Goal: a formation energy of -0.4631 eV/atom, within 0.0400 eV/atom, among 12 crystals of space group Pmn2_1. Method PBE, program VASP, one crystal per run.

Mean atomic mass of each candidate, already known:

```
candidate   mean atomic mass (u)
Ca2Fe7P4                      46
PtIrSiGe                     122
PdIrSiGe                     100
LuCo4As2                      80
ZrTiN                         51
TiVCo2Si2                     45
GaInN2                        53
Mn2Ir2SiSn                   107
Ta2NbCrP4                     79
NiIrSiGe                      88
V3O2F4                        29
SrIr2PbO6                     78
```

Earlier results for crystals of space group Pmn2_1 show that a higher mean atomic mass mostly goes with a higher formation energy. This guides the choice of candidates here.

ZrTiN first. Result -1.2424 eV/atom.

To bring the result up, NiIrSiGe is calculated next, with a higher mean atomic mass of 88 u. It gives -0.4894 eV/atom.

Accepted as the crystal looked for. Total: two runs.